# Finding the pressure at which Mg2SiO4 (Pnma) reaches a given lattice parameter b

The task is to determine at which pressure the lattice parameter b of Mg2SiO4 (Pnma) comes to 5.9188 Å within 0.0040 Å. Each run is a rigid-ion Morse calculation in LAMMPS. Runs are available only at 0, 1.5, 3, 4.5 and 6 GPa, and no intermediate settings may be used.

Starting at 0 GPa, we find 6.0032 Å. At this stage the value is too high. It is known that pressure usually shortens the lattice parameters, and so the setting 1.5 GPa should bring the value closer to the target. The run gives 5.9798 Å. A straight line through the last two runs reaches the target at about 5.4 GPa. The nearest available setting is 6 GPa, and it gives 5.9162 Å. The result lies within the tolerance, and the search for 5.9188 Å is complete after three runs.